This search covers 13 crystals that contain tin. The target is a maximum zone-centre phonon frequency without LO shift of 154 cm⁻¹, within 30 cm⁻¹, calculated with PBEsol in the unnamed code for one candidate at a time.

Each candidate's mean atomic mass is known beforehand and given in the table.

| candidate | mean atomic mass (u) |
|---|---|
| SiSn2Pb (P2_1/m) | 118.18 |
| CuSnSb (Pmn2_1) | 101.34 |
| CaCdSnH2 (P3m1) | 54.64 |
| Cd2Sn2AsP3 (C2) | 78.76 |
| Si4SnC5 (I-4m2) | 29.11 |
| SnPb3 (C2/m) | 185.08 |
| ZnSnAs2 (I-42d) | 83.48 |
| AuPdSnSb (P3m1) | 135.97 |
| NiCuPd4Sn2 (Pmmm) | 98.17 |
| Si3Sn2 (Cm) | 64.33 |
| SnTe2 (Fd-3m) | 124.64 |
| Si14SnPb (P-42m) | 44.94 |
| Cu3Pd3Sn2 (P-6m2) | 93.41 |

For crystals that contain tin, previous results indicate that the maximum zone-centre phonon frequency without LO shift is mostly lower where the mean atomic mass is higher. Candidates are chosen accordingly.

Starting with Si14SnPb, the result is 460 cm⁻¹. The value lies above the target. The next candidate has a higher mean atomic mass: Cd2Sn2AsP3, at 78.76 u, which gives 331 cm⁻¹. A linear estimate places the target at a mean atomic mass of about 125.16 u. Among the remaining candidates, SnTe2 is nearest with 124.64 u, and its result is 137 cm⁻¹. This crystal is the one sought, and the search ends here.